revPBE calculations in GPAW 26.7.0, one candidate at a time, seek a density of 3.585 g/cm³ (within 0.100 g/cm³) among 12 crystals that contain sulfur.

Already known for all candidates is the mean atomic mass:

```
candidate,structure,mean atomic mass (u)
MgAl2S4,spinel,29.5
ZnIn2S4,spinel,60.5
In2HgS4,spinel,79.8
ZnCdSeS,Pmm2,72.2
MgPbSeS,R3m,85.6
Cd4Se3S,P-43m,89.8
Hf3P2S3,P-62m,86.7
MgZn2SeS2,P3m1,49.7
ZnAl2S4,spinel,35.4
Mg3SO2,P-3m1,22.8
ZrS,NiAs type,61.6
Ge2Se3S,C2,69.0
```

In earlier results for crystals that contain sulfur, the density is mostly higher where the mean atomic mass is higher. Candidates are chosen accordingly.

The search starts with In2HgS4, whose density comes out as 5.377 g/cm³. Too high. Next is MgZn2SeS2, whose mean atomic mass is lower at 49.7 u, giving 3.611 g/cm³. This crystal meets the target 3.585 g/cm³ within the tolerance and ends the search after two runs.